# Si2GeSnO8 (Cmm2): biaxial strain in the (100) plane for a specified strain normal to the plane

For Si2GeSnO8 (Cmm2), the biaxial strain in the (100) plane giving a strain normal to the plane of 0.598 %, within 0.060 %, is located through SevenNet-l3i5 calculations in SevenNet. Permitted settings for the runs are -1.6, -0.8, +0.8 and +1.6 %. Intermediate values are not available.

Run 1 is at +1.6 %: -0.585 %. The value is too low. Since a crystal that is stretched in a plane usually gets thinner across it, the next run uses -0.8 %, which gives 0.293 %. A linear estimate from the last two runs puts the target at about -1.63 %. The run at -1.6 %, the closest setting, gives 0.581 %. With this result inside the tolerance, the search ends. It took three runs.